This section determines, by calculation with LDA in VASP 6.6.1, the strain along the line at right angles to a shortest lattice vector under uniaxial stress that gives InBiSe3 (single layer) a band gap of 0.60 eV to within 0.01 eV. The crystal structures had previously been relaxed with PBE. At settings other than 0, +1.2, +2.4 and +3.6 %, no runs could be done.

The first run, at 0 %, gives 0.57 eV. The first run was made at one end of the available range of settings, and its value was too low. Only settings on one side therefore remain, and the next run, at +1.2 %, gives 0.62 eV. The search ends without a setting that satisfies the tolerance. The results for 0 % and +1.2 %, which are neighbours in the available range, enclose the target of 0.60 eV. The closer one belongs to +1.2 % and equals 0.62 eV. The linear estimate for the target is +0.7 %.